We want to find which of 12 crystals that contain antimony has a minimum direct gap of 0.92 eV, within 0.10 eV. We calculate the minimum direct gap for one candidate at a time with r2SCAN in VASP.

Earlier calculations give the formation energy of each candidate, as listed below.

| candidate | structure | formation energy (eV/atom) |
|---|---|---|
| KSbO3 | R-3 | -1.843 |
| Ba2LaSbO6 | R-3 | -2.931 |
| CuAgSb2O4 | Pmn2_1 | -0.868 |
| K6NbSbSe8 | R3 | -1.180 |
| CsKAgSbCl6 | F-43m | -1.459 |
| Sb3N5 | Imm2 | 0.595 |
| Al5InSb5As | Cm | -0.293 |
| BiSbSe3 | R3m | 0.097 |
| Bi5Sb3S12 | Pm | -0.381 |
| Al2GaInSb4 | Cm | -0.237 |
| Al3Sb2As | Imm2 | -0.360 |
| Al2InSb3 | Imm2 | -0.251 |

Earlier results show a trend for crystals that contain antimony. When their formation energy is higher, their minimum direct gap is mostly smaller, so I let this guide the choice.

For the first candidate, Al2GaInSb4, we obtain 0.74 eV. With the result below the target, we turn to a lower formation energy. The candidate Bi5Sb3S12 has a formation energy of -0.381 eV/atom and gives 1.60 eV. This is above the target, so we pick a crystal with a higher formation energy next: Al5InSb5As, with a formation energy of -0.293 eV/atom. It gives 0.96 eV. The search stops here, after three runs, because this crystal meets the target closely enough.